**Screening sodium-doped crystals by maximum gap near the Fermi level**

We look for a crystal among 16 sodium-doped crystals with a maximum gap near the Fermi level of 0.82 eV. A result within 0.20 eV counts. Each candidate is calculated on its own with PBEsol in the unnamed plane-wave code.

The following table gives the change in volume per atom of every candidate, taken from earlier calculations.

```
candidate	crystal structure	defect	change in volume (%)
ZnTe	wurtzite	Na-doped, cell of 36 atoms	1.5
BaCuSi2P3	P2_1/m	Na-doped, cell of 42 atoms	-1.2
AlN	wurtzite	Na-doped, cell of 48 atoms	1.9
CaAl2O4	P2_1/m	Na-doped, cell of 28 atoms	0.2
SrSiO3	cubic perovskite	Na-doped, cell of 40 atoms	-1.0
MgCoGeO4	Imma	Na-doped, cell of 28 atoms	0.6
Li2ScInO4	I-4m2	Na-doped, cell of 32 atoms	1.8
KPd2O3	R-3m	Na-doped, cell of 48 atoms	-1.1
Mg2InSbN4	Pmn2_1	Na-doped, cell of 64 atoms	0.9
Ca2Nb2O7	Fd-3m	Na-doped, cell of 44 atoms	0.1
MgO2	Pa-3	Na-doped, cell of 48 atoms	1.6
K2PdCl4	P4/mmm	Na-doped, cell of 28 atoms	-2.2
HfO2	P2_1/c	Na-doped, cell of 24 atoms	2.5
CdTe	zinc blende	Na-doped, cell of 32 atoms	0.7
SiN2	Pa-3	Na-doped, cell of 48 atoms	2.6
SnPb5Te4S2	Pm	Na-doped, cell of 24 atoms	-1.3
```

For sodium-doped crystals, earlier results show that the change in volume per atom and the maximum gap near the Fermi level mostly rise together. So a larger change in volume per atom points to a larger maximum gap near the Fermi level. I chose candidates with this in mind.

The first candidate is Na-doped MgCoGeO4. Its maximum gap near the Fermi level comes out as 0.52 eV.

That value is too low. We move to a larger change in volume per atom and take Na-doped CdTe, whose change in volume per atom is 0.7 %. The result is 0.77 eV.

This result is within the tolerance, so the search is over. This is the crystal we wanted.